Looking through crystals of three elements for a target Debye temperature

Among 15 crystals of three elements, one with a Debye temperature of 553 K, within 10 K, is wanted. The calculations are done with PBEsol in the unnamed plane-wave code, candidate by candidate. From earlier calculations, the candidates have the following values of volume per atom.

\begin{tabular}{lr}
\hline
candidate & volume per atom (Å³) \\
\hline
MoSnO4 (I4\_1md) & 11.7 \\
AgPtMo2 (Pmm2) & 15.2 \\
Ru4Si3C (R3) & 12.3 \\
MgTi2O4 (spinel) & 10.7 \\
TiNiGe (half-Heusler) & 14.6 \\
WMoN2 (Pmm2) & 10.0 \\
InCuO2 (P6\_3/mmc) & 13.6 \\
NiCu2Ru (I4/mmm) & 11.8 \\
HfTiSi (P6\_3/mmc) & 16.2 \\
TaNbW2 (Heusler) & 16.5 \\
Nb6CoRh (Pm-3) & 16.2 \\
W2Si3Ge (P4mm) & 13.7 \\
ScNbO4 (P2\_1) & 10.8 \\
TaNbPd2 (Pmma) & 16.2 \\
TaCrN (P4/nmm) & 10.9 \\
\hline
\end{tabular}

The choice of candidate is guided by earlier results for crystals of three elements, in which a larger volume per atom mostly came with a lower Debye temperature. The search starts with HfTiSi, which gives 409 K. The value lies below the target. We therefore choose a crystal with a smaller volume per atom, namely InCuO2 (13.6 Å³), which gives 338 K. The result for InCuO2 went the wrong way, despite the rule of thumb. The volume per atom alone does not settle the question, so we keep searching. Since the result is below the target, we look for a smaller volume per atom. MgTi2O4, at 10.7 Å³, gives 569 K. From a linear estimate, a volume per atom of about 10.9 Å³ should hit the target. Of the remaining crystals, TaCrN is closest at 10.9 Å³, and its result is 576 K. With TaCrN, the value moved away from the target. The rule of thumb does not hold here, which means the volume per atom is not all that counts. We continue. Since the result is above the target, we look for a larger volume per atom. MoSnO4, at 11.7 Å³, gives 544 K. With a result this close to 553 K, this crystal is the answer, found after five runs.